Matching a wanted maximum zone-centre phonon frequency without LO shift across crystals that contain cadmium

The task: find one of 10 crystals that contain cadmium whose maximum zone-centre phonon frequency without LO shift is 161 cm⁻¹, within 7 cm⁻¹. We calculate candidates one by one with PET-OMAD-S in UPET 0.3.1.

The table below shows the mean nearest-neighbour distance for each candidate, taken from earlier calculations.

```json
[
  {"candidate": "Cd3HgTe4", "structure": "P-4m2", "mean nearest-neighbour distance (Å)": 2.81},
  {"candidate": "ZnCdO2", "structure": "P-4m2", "mean nearest-neighbour distance (Å)": 2.03},
  {"candidate": "Cd6Te2SeS3", "structure": "P31m", "mean nearest-neighbour distance (Å)": 2.58},
  {"candidate": "Cd5Se4S", "structure": "R3m", "mean nearest-neighbour distance (Å)": 2.60},
  {"candidate": "Cd2HgTe2Se", "structure": "P3m1", "mean nearest-neighbour distance (Å)": 2.73},
  {"candidate": "ZnCd2HgSe4", "structure": "P-4m2", "mean nearest-neighbour distance (Å)": 2.57},
  {"candidate": "Zn3Cd3SeS5", "structure": "Cm", "mean nearest-neighbour distance (Å)": 2.38},
  {"candidate": "Zn2Cd3Pt3", "structure": "Pmm2", "mean nearest-neighbour distance (Å)": 2.78},
  {"candidate": "Cd3BiP", "structure": "Pmm2", "mean nearest-neighbour distance (Å)": 2.71},
  {"candidate": "Cd2Pb3Te5", "structure": "C2/m", "mean nearest-neighbour distance (Å)": 3.06}
]
```

Earlier results for crystals that contain cadmium show that those with a larger mean nearest-neighbour distance mostly have a lower maximum zone-centre phonon frequency without LO shift. We use this to guide the choice.

First we calculate Cd3BiP. We get 227 cm⁻¹.

Above the target. Next comes Cd3HgTe4, with a larger mean nearest-neighbour distance of 2.81 Å. It gives 154 cm⁻¹.

Cd3HgTe4 meets the target with 154 cm⁻¹. The search takes two runs.